Strain along [110] under uniaxial stress needed for a given volume per atom of HfO2 (rutile)

Which strain along [110] under uniaxial stress gives HfO2 (rutile) a volume per atom of 12.67 Å³, within 0.01 Å³? Runs with PBEsol in the unnamed plane-wave code are used to find it. Runs are available only at 0, +1, +2 and +3 %.

The search starts at 0 %. The result is 12.48 Å³.

So far the result is too low. Because stretching a crystal usually gives it more volume, the search moved to +2 %. That run gave 12.67 Å³.

The search finished after two runs. The last result is within the tolerance.